For SrF2 (fluorite), the aim was to find the share of Sr replaced by Ba at which the mean nearest-neighbour distance reaches 2.57 Å, to within 0.01 Å. The calculations were made with PET-OMAD-S in UPET. The calculations can only be carried out at 0, 25, 50, 75 and 100 %, so the answer is limited to these settings.

At 100 %, the first calculation gave 2.67 Å. With the extreme setting of the first run giving too high a result, every remaining candidate lay on a single side of it. Of these, 50 % was tried next, and the calculation returned 2.55 Å.

As the runs at 50 % and 100 % lie on either side of the target, the next run was at 75 %, between them, giving 2.57 Å. As this is within the tolerance, no further runs were needed. The search took three runs in total.